## Mean nearest-neighbour distance of Nb2WMo (P2/m) as a function of biaxial strain in the (100) plane

For Nb2WMo (P2/m), the question is which biaxial strain in the (100) plane gives a mean nearest-neighbour distance of 2.671 Å within 0.004 Å. Each run is an LDA calculation in Quantum ESPRESSO 7.5. The answer is limited to the computed settings, which are -3.6, -2.4, -1.2 and 0 %.

At 0 %, the starting point, the result is 2.746 Å.

The current result is too high, and stretching a crystal usually moves its atoms apart. The search therefore moves to -1.2 %. This gives 2.720 Å.

By linear estimate from the last two runs, the target lies near -3.5 %. The run at -3.6 %, the closest setting available, gives 2.669 Å.

This value is close enough to 2.671 Å, so no further runs are needed. Total: three runs.